I looked among 10 films that contain oxygen for an electron affinity of 3.497 eV, within 0.080 eV. The electron affinity was calculated for one candidate after another, with r2SCAN in VASP. I start from the band gaps obtained in earlier calculations, which the table below gives for each candidate.

```
candidate    crystal structure    film  band gap (eV)
YNbO4(010)                Imm2   6.6 Å          4.653
In2O3(0001)               R-3c   9.8 Å          1.919
BiPO4(001)                Cmcm  14.4 Å          4.397
AgReO4(001)             I4_1/a   5.7 Å          2.231
ZrHfO4(010)                 Pc   5.0 Å          3.930
ZrGeO4(010)             P2_1/c   4.7 Å          3.472
ThSeO(100)              P4/nmm   8.0 Å          2.164
Zn3SO2(110)             Cmc2_1  10.2 Å          2.195
Ta2O5(010)                Cmmm  13.1 Å          1.383
ZrSeO(100)              P4/nmm   9.1 Å          1.387
```

For films that contain oxygen, earlier results indicate that a larger band gap mostly goes with a smaller value of electron affinity, and I chose the candidates with this in mind.

The first candidate is AgReO4(001), and its electron affinity comes out as 5.089 eV. Too high, so I looked for a larger band gap and took BiPO4(001) (4.397 eV). The result is 3.114 eV. A straight line through the last two results puts the target at a band gap of about 3.977 eV. Of the remaining candidates, ZrHfO4(010) comes closest (3.930 eV), and it gives 3.581 eV. I made three runs in total and did not find the crystal I was looking for. By the rule behind the search and the values obtained, its band gap should lie between 3.930 eV and 4.397 eV. None of the candidates left untried falls in that window. The nearest value came from ZrHfO4(010), with 3.581 eV.